At what strain along [1-100] under uniaxial stress does Ti5Al2C3 (R-3m) arrive at a volume per atom of 12.832 Å³, give or take 0.010 Å³? The search below answers this with PBEsol calculations in VASP. Because runs can only be performed at -1, 0, +1 and +2 %, the question comes down to choosing among these settings.

A first calculation at 0 % yields 12.910 Å³.

So far the result is too high. Physics offers a guide here: stretching a crystal usually gives it more volume. Following that hint, the next run uses −1 % and yields 12.831 Å³.

With that, the target of 12.832 Å³ is met within the tolerance, and two runs turned out to be enough.